# Finding the pressure that gives NbGa3 (I4/mmm) a target lattice parameter c

The task is to find the pressure at which NbGa3 (I4/mmm) has a lattice parameter c of 8.521 Å, to within 0.020 Å. The calculations use MACE-MPA-0 in MACE. We can only run the calculation at the following settings: 0, 5, 10 and 15 GPa.

The starting run at 0 GPa comes out at 8.811 Å. The current value is too high, and since pressure usually shortens the lattice parameters, we choose 5 GPa for the next run. It yields 8.673 Å.

From the last two runs, a straight line suggests 10.5 GPa. We take the nearest available setting, 10 GPa, and obtain 8.559 Å. We moved in the right direction, just not far enough. The next run, at 15 GPa, gives 8.460 Å. No available setting meets the target. The neighbouring settings 10 GPa and 15 GPa bracket 8.521 Å, yet neither result is within the tolerance. We keep 10 GPa as the closest, with 8.559 Å, and note that a straight line between the two results crosses 8.521 Å at about 11.9 GPa.